# Matching a required formation energy within crystals of four elements

Among 10 crystals of four elements, one with a formation energy of −2.8567 eV/atom, within 0.1000 eV/atom, is sought. Calculations use LDA in Quantum ESPRESSO, one candidate per run. Volume per atom for each candidate, from earlier calculations:

\begin{tabular}{lr}
\hline
candidate & volume per atom (Å³) \\
\hline
SrCaCu4Si4 (Cmmm) & 15.7 \\
FeCoPb2O6 (Fm-3m) & 10.6 \\
NiPd2PtSi4 (Pm) & 13.7 \\
In2Cd3SnO8 (Cm) & 13.7 \\
InGaZnO4 (R3m) & 11.3 \\
Ti2GeSnC2 (P3m1) & 16.0 \\
W2MoSi3Ge3 (C2) & 13.8 \\
Ba2HfPbO6 (P4/mmm) & 14.5 \\
GeSnPb2C2 (P3m1) & 20.7 \\
SrCaHf2O6 (P4/mmm) & 13.3 \\
\hline
\end{tabular}

The choice of candidate follows a trend seen in earlier results for crystals of four elements. There, a larger volume per atom mostly comes with a higher formation energy.

The first candidate is SrCaHf2O6, with a formation energy of −3.6632 eV/atom. The result is below the target, so the next candidate has a larger volume per atom: Ba2HfPbO6, at 14.5 Å³. It gives −2.8835 eV/atom. Ba2HfPbO6 meets the target with −2.8835 eV/atom, after two runs.